Screening films with (110) faces that contain oxygen for a target band gap

The question here is which of 14 films with (110) faces that contain oxygen has a band gap of 5.133 eV, to within 0.100 eV. I calculated the band gap of the candidates one after another with PBEsol, using Quantum ESPRESSO.

Earlier calculations provide the mean nearest-neighbour distance for each of the candidates. These values are collected in the table below.

```
candidate      crystal structure                    film  mean nearest-neighbour distance (Å)
HfTiO4(110)                 C2/m                   7.2 Å                                1.883
Mg2Cd3O5(110)                  –  8 Å, Mg at the surface                                2.161
RbAuO(110)                I4/mmm                  14.0 Å                                2.278
Zn2CdO3(110)              I4/mmm                   6.7 Å                                2.112
Zr2CO(110)                P4/mmm                   9.2 Å                                2.232
BeO(110)                P4_2/mnm                   4.9 Å                                1.540
Zn2SO(110)                P4/mmm                   9.5 Å                                2.177
HfSiO4(110)                F-43m                   8.7 Å                                1.669
PbO2(110)                 rutile                   3.5 Å                                2.150
ScTaO4(110)               I4_1md                   7.1 Å                                1.919
Ba2MgSO6(110)              Fm-3m                  11.0 Å                                1.944
Zn2GeO4(110)               I-42d                   5.0 Å                                1.799
LiInO2(110)             I4_1/amd                   9.2 Å                                1.998
MgZnO2(110)               P4/mmm                  10.6 Å                                2.111
```

Among films with (110) faces that contain oxygen, a larger mean nearest-neighbour distance has in earlier calculations mostly gone together with a smaller band gap, and I relied on this to choose the next candidate. The search opened with HfTiO4(110), which yielded 3.526 eV. With the result too low, I selected HfSiO4(110), which has a smaller mean nearest-neighbour distance of 1.669 Å. It yielded 0.866 eV. With HfSiO4(110), the value went the wrong way, despite the rule of thumb. I conclude that the mean nearest-neighbour distance is not all that counts, and I continued with the remaining candidates. Since the result is below the target, the next candidate was BeO(110), with a smaller mean nearest-neighbour distance of 1.540 Å. This gave 5.093 eV. The crystal thus meets the criterion, and the search was complete after three runs.